My question here is simple: what biaxial strain in the (001) plane brings the mean nearest-neighbour distance of YTaO4 (P2/c) to 1.9882 Å, give or take 0.0004 Å? To find out, I ran PBE calculations in VASP 6.6.1. The settings available to me were limited to -2.4, -1.6, -0.8 and 0 %.

At −2.4 %, the result is 1.9826 Å. So far the value was too low. It is well established that stretching a crystal usually moves its atoms apart, so the next setting to try was −1.6 %, and it gave 1.9857 Å. The linear estimate from the last two runs is about −0.95 %. The nearest setting I can use is −0.8 %, which gives 1.9884 Å. This is within the tolerance, so the search is over.